The goal is the thickness of a film with (010) faces at which Al2CoPt (Pmc2_1) has a mean nearest-neighbour distance of 2.4254 Å, to within 0.0010 Å. Runs use PBEsol in GPAW. Settings available for runs: 5.2, 10.3, 15.5 and 20.6 Å. Intermediate values are not covered.

The first run, at 5.2 Å, gives 2.4079 Å. 10.3 Å is tried next and gives 2.4150 Å. It was the only direction left, because the first run used an extreme setting and its value was too low. Not far enough yet. Going further, to 15.5 Å, gives 2.4248 Å. This is within the tolerance, so the search ends.